The goal here is to find, among 10 crystals of 5 elements, one with a longitudinal speed of sound of 6.963 km/s, within 0.100 km/s. Candidates were calculated one after another with PET-OMAD-S in UPET.

Below are the candidates with their mean atomic mass, a property known in advance.

```
candidate	mean atomic mass (u)
AlGaIn3As3P2 (Cm)	72.79
AlGa2InSb3As (Cm)	90.18
Ti2WMoCN (Imm2)	66.92
Zn2Cd4Te4SeS (C2)	100.15
Al5In3Sb2As2P4 (Cm)	62.29
ZrHfTi2MoN5 (Cm)	53.14
Ti4Ta2NbMoC8 (Pm)	52.39
Al2Ga2InSb4As (C2)	87.02
Zr2WMoSi4Ge4 (Pmc2_1)	72.09
AlGa2AsPN (C222_1)	47.72
```

Among crystals of 5 elements, a higher mean atomic mass has mostly gone with a lower longitudinal speed of sound in earlier results, and the search uses this.

The first candidate is AlGa2InSb3As, whose longitudinal speed of sound comes out at 3.964 km/s.

That is too low, so a crystal with a lower mean atomic mass comes next: Ti4Ta2NbMoC8, with a mean atomic mass of 52.39 u. It gives 7.513 km/s.

Drawing a straight line through the two most recent results gives a mean atomic mass of roughly 58.25 u. Among those left, Al5In3Sb2As2P4 (62.29 u) is nearest, and its result is 4.981 km/s.

A straight line through the last two results puts the target at a mean atomic mass of about 54.54 u. Of the crystals left, ZrHfTi2MoN5 comes nearest (53.14 u), and it gives 7.009 km/s.

The search is finished: this is the crystal that was sought, found after four runs.